We look for a crystal among 8 crystals that contain arsenic whose degree of spin polarisation near the Fermi level is 71.19 %, to within 3.00 %. Candidates are calculated one by one with PBE in the unnamed code.

We already have the mean nearest-neighbour distance of every candidate from earlier calculations. These values are:

```
candidate,structure,mean nearest-neighbour distance (Å)
RbKFe4As4,Cmmm,2.57
Mn3Pd3AsP2,P-62m,2.49
Mn3Ru3AsP2,P-62m,2.44
Mn3Cu3AsP2,P-62m,2.38
Mn3Ni3AsP2,P-62m,2.30
RbBaFe4As4,Cmmm,2.55
CsRbFe4As4,Cmmm,2.59
Mn3Co3AsP2,P-62m,2.31
```

In earlier results for crystals that contain arsenic, the degree of spin polarisation near the Fermi level was mostly higher when the mean nearest-neighbour distance was larger. The next candidate is chosen with this in mind.

1. The search begins with Mn3Co3AsP2, and the result is 48.12 %.
2. Too low. Moving to a larger mean nearest-neighbour distance, the search takes Mn3Ru3AsP2, at 2.44 Å, which returns 6.92 %.
3. The rule of thumb fails for Mn3Ru3AsP2, whose result lies further from the target. So the mean nearest-neighbour distance is not the only thing that counts. We continue the search. Since the value falls short of the target, CsRbFe4As4 was taken next because of its larger mean nearest-neighbour distance of 2.59 Å. The result is 71.90 %.

That matches the target of 71.19 %, so this crystal is the one sought.